**Search among films that contain magnesium for a given ionisation energy**

Goal: find one of 12 films that contain magnesium with an ionisation energy of 5.3 eV, within 0.1 eV. Candidates are calculated one by one with LDA in SIESTA 5.4.2. The crystal structures were relaxed with r2SCAN before these calculations.

Earlier calculations give the band gap of every candidate. The values are listed below.

\begin{tabular}{lrrr}
\hline
candidate & crystal structure & film & band gap (eV) \\
\hline
MgCd4Te4S(010) & Cm & 6.9 Å & 1.75 \\
MgZnCd3Te5(11-20) & R3m & 4.5 Å & 2.36 \\
Mg3HgSe2S2(11-20) & P3m1 & 4.1 Å & 2.58 \\
MgZn4S5(100) & Imm2 & 5.7 Å & 2.77 \\
MgHgTe2(11-20) & R3m & 4.6 Å & 2.16 \\
Mg2SeS(110) & P4/mmm & 8.0 Å & 2.12 \\
Mg2TaN3(010) & C2/m & 9.2 Å & 0.56 \\
Mg2Zn2CdTe5(010) & Imm2 & 8.9 Å & 1.97 \\
MgPb3S4(10-10) & R-3m & 3.5 Å & 0.27 \\
MgHf2O5(001) & Cmcm & 15.5 Å & 3.84 \\
MgZn2Cd3O6(10-10) & P31m & 15.2 Å & 0.74 \\
MgTe(001) & rock salt & 11.9 Å & 0.67 \\
\hline
\end{tabular}

The search relies on a rule for films that contain magnesium. From earlier results, those with a larger band gap mostly show a higher ionisation energy.

The search begins with Mg2TaN3(010), which gives 4.6 eV.

The result is below the target. Next is Mg2Zn2CdTe5(010), whose band gap is larger, at 1.97 eV. It gives 5.6 eV.

Linear estimate: a band gap of about 1.55 eV. Nearest remaining candidate: MgCd4Te4S(010) (1.75 eV). Result: 5.7 eV.

The result for MgCd4Te4S(010) does not follow the rule of thumb. So band gap does not explain everything. The search continues. Since the value is too high, MgZn2Cd3O6(10-10) follows, with its smaller band gap of 0.74 eV. The result is 5.8 eV.

The result for MgZn2Cd3O6(10-10) moved away from the target, against the rule of thumb. So band gap is not all that counts. The search goes on. Being too high, the result pointed to a smaller band gap. MgTe(001) (0.67 eV) was calculated next and gave 5.2 eV.

This is the one that was looked for. The search stops after five runs.